## Finding the strain along [001] under uniaxial stress that gives Al2AuBi2 (C2/c) a chosen uniaxial stress

We want to find the strain along [001] under uniaxial stress at which Al2AuBi2 (C2/c) has a uniaxial stress of -0.886 GPa, within 0.080 GPa. To find it, we use calculations with PBEsol, carried out in GPAW 26.7.0. Calculations are available only at the following settings: -1, -0.5, +0.5 and +1 %.

We start at -0.5 % and obtain -0.440 GPa.

The value so far is too high. Since more stretching needs more tensile stress, the next setting should lie on the side this indicates, so we try -1 %. It gives -0.915 GPa.

With this, the target of -0.886 GPa is met within the tolerance, and the search is complete.

By interpolation between the runs, we can estimate that exactly -0.886 GPa is reached at about -0.969 %.